### Screening of films with (11-20) faces for electron affinity

This memo describes a search among 14 films with (11-20) faces for one with an electron affinity of 1.84 eV, within 0.07 eV. Candidates are calculated one by one with PBE in GPAW 26.7.0.

For each candidate, the band gap is already known from previous calculations and is listed below.

```
candidate          crystal structure              film  band gap (eV)
GeTe(11-20)                      R3m             8.5 Å           0.69
SiGeSn2(11-20)                  P3m1   4.3 Å, H-capped           2.18
AlN(11-20)                  wurtzite            11.0 Å           2.95
SrCaBr4(11-20)                  R-3m            10.4 Å           3.73
MgSiN2(11-20)                   P3m1             9.3 Å           1.72
ScTaPd2Sn2(11-20)                R3m             4.5 Å           0.23
CaGa2GeTe(11-20)              P6_3mc             8.5 Å           0.29
Li3LaSeC(11-20)                 P3m1             6.1 Å           0.96
SiC(11-20)                  wurtzite   4.6 Å, H-capped           3.69
Ge3Sn(11-20)                     R3m  10.6 Å, H-capped           0.42
HfAl2CdO6(11-20)               P-3m1             3.4 Å           2.92
ZnCdSeS(11-20)                  P3m1             6.1 Å           2.00
Ga2AsP(11-20)                    R3m             7.8 Å           1.22
Al2CO(11-20)                   P-6m2             6.9 Å           2.30
```

Within films with (11-20) faces, earlier results show a smaller electron affinity for most of those with a larger band gap. This serves as a guide in choosing among the candidates. Starting with MgSiN2(11-20), the calculation yields an electron affinity of 2.99 eV. Since the result exceeds the target, the next candidate should have a larger band gap. This is SiC(11-20) (3.69 eV), which gives 1.80 eV. The crystal sought has thus been found after two runs.